### LaBi2ClO4 (P4/mmm) and the shear strain between [110] and [001] needed for a target mean nearest-neighbour distance

We look for the shear strain between [110] and [001] that brings the mean nearest-neighbour distance of LaBi2ClO4 (P4/mmm) to 2.418 Å, within 0.001 Å, using r2SCAN calculations in the unnamed plane-wave code. Each candidate setting must come from this list: 0, +0.75, +1.5 and +2.25 %.

The search opens at +1.5 % with a result of 2.414 Å. The value falls short, but a single point gives no direction. A second run at +2.25 % yields 2.408 Å. A linear estimate places the target around +1.00 %. We take the nearest setting, +0.75 %, and obtain 2.420 Å. The target of 2.418 Å lies between the results for +0.75 % and +1.5 %, two neighbouring settings, yet neither result falls within the tolerance. The closer one is +0.75 %, with 2.420 Å. A straight line between the two results reaches the target at about +1.00 %.